Goal: the shear strain between [11-20] and [1-100] at which the mean nearest-neighbour distance of TiNbS4 (P-6m2) reaches 2.4450 Å, within 0.0006 Å. Calculations use r2SCAN+D3(BJ) in the unnamed plane-wave code. The choice is limited to 0, +1.12, +2.25 and +3.38 %. Runs at other settings are not possible.

First setting 0 %. The value comes out as 2.4530 Å. An extreme setting was used for the first run. The value it gave was too high. The search can only move one way from there. +2.25 % came next. It gave 2.4453 Å. The target was 2.4450 Å. This result is within the tolerance. No further runs are needed.